Volume per atom of GaInSb2 (P-4m2) as a function of biaxial strain in the (110) plane

Target: a volume per atom of 31.7 Å³ for GaInSb2 (P-4m2), to within 0.1 Å³. Variable: biaxial strain in the (110) plane. Calculations: PBE, GPAW 26.7.0. Calculations are available only at -4.5, -3, -1.5 and 0 %.

Starting at 0 %, the value obtained is 32.9 Å³. The result is too high. The next setting, -1.5 %, was taken on the side indicated by the fact that stretching a crystal usually gives it more volume. It gave 32.4 Å³. A straight line through the last two runs reaches the target at about -3.6 %. The nearest available setting is -3 %, which gives 31.9 Å³. A further step in the same direction, to -4.5 %, gives 31.3 Å³. No available setting reaches 31.7 Å³ within the tolerance. The two results that enclose it come from the neighbouring settings -4.5 % and -3 %. -3 % is the closer one, with 31.9 Å³. Linear interpolation places the target at about -3.5 %.

Complete list of runs, in order of execution:

```json
[
  {"strain (%)": 0, "volume per atom (Å³)": 32.9},
  {"strain (%)": -1.5, "volume per atom (Å³)": 32.4},
  {"strain (%)": -3, "volume per atom (Å³)": 31.9},
  {"strain (%)": -4.5, "volume per atom (Å³)": 31.3}
]
```